The question here is at which pressure the lattice parameter a of Sr2ZrO4 (I4/mmm) reaches 4.0454 Å, within 0.0050 Å. Calculations with PET-MAD-S 1.6 in UPET are used to answer it. Within this work, runs are possible at 0, 4, 8 and 12 GPa and at no other settings.

With 0 GPa as the first setting, the result is 4.1195 Å. It is known that pressure usually shortens the lattice parameters. With the present value too high, the next run therefore uses 8 GPa, which yields 4.0428 Å. The search is complete after two runs, since 8 GPa gives 4.0428 Å, which meets the target.